### A search among single layers for a chosen electron affinity

Among 14 single layers, a crystal with an electron affinity of 1.608 eV, within 0.090 eV, was sought. Candidates were calculated one after another with revTPSS in VASP. Prior to these calculations, PBEsol had been used to relax the crystal structures.

Earlier calculations had provided the band gap for every candidate. These values are given in the following table.

\begin{tabular}{lr}
\hline
candidate & band gap (eV) \\
\hline
As2Se2S & 1.697 \\
BiSbS3 & 1.291 \\
GaSbS3 & 1.321 \\
As4SeS5 & 2.022 \\
As2Se3 & 1.554 \\
YSbS3 & 1.911 \\
BiSbTeSe2 & 0.965 \\
Ge4Te2SeS & 0.877 \\
SnSe & 0.842 \\
AlP & 2.617 \\
CrSnTe3 & 0.224 \\
Ti2SeS3 & 0.362 \\
LiBr & 5.763 \\
BiAsTeSe2 & 0.750 \\
\hline
\end{tabular}

Among single layers, earlier results had shown that a larger band gap was mostly accompanied by a smaller electron affinity. I used this to choose the next candidate.

The first candidate was As2Se3, whose electron affinity came out as 3.698 eV.

The value exceeded the target, and AlP, whose band gap of 2.617 eV was larger, was calculated next. It gave 2.793 eV.

Since the result was too high, the next candidate was chosen with a larger band gap. This was LiBr (5.763 eV), which gave 1.644 eV.

It was thus the crystal the search had aimed at, and no further candidates were examined.